Among 10 crystals of space group I-4 that contain sulfur, the aim is to find a crystal with a band gap of 1.67 eV, within 0.09 eV. The calculations use PBEsol in VASP and treat one candidate at a time.

For every candidate, the mean atomic mass is known in advance. The values are as follows.

| candidate | mean atomic mass (u) |
|---|---|
| LiIn2AgS4 | 59.09 |
| Tl2CuAgS4 | 88.55 |
| LiGaSnS4 | 46.23 |
| GaCuHg2S4 | 82.84 |
| InAsS4 | 53.00 |
| MgZn4S5 | 44.61 |
| GaAuSnS4 | 73.38 |
| ZnBeGaCuS4 | 41.99 |
| BeSO4 | 17.51 |
| NaAlAgBS4 | 37.11 |

Since earlier results for crystals of space group I-4 that contain sulfur show that those with a higher mean atomic mass mostly have a smaller band gap, the mean atomic mass of each candidate offered a guide to where its band gap would lie.

GaAuSnS4 is calculated first. Its band gap is 0.80 eV. The result lies below the target. The next candidate therefore has a lower mean atomic mass: LiIn2AgS4, at 59.09 u, which gives 1.24 eV. The last two results, joined by a straight line, point to a mean atomic mass of about 45.12 u. Running MgZn4S5 (44.61 u), the nearest remaining, gives 2.32 eV. According to a straight line through the last two results, a mean atomic mass of about 53.32 u should meet the target. The closest of the remaining crystals is InAsS4, with 53.00 u, which gives 1.69 eV. With a value of 1.69 eV, InAsS4 meets the target of 1.67 eV, after four runs in total.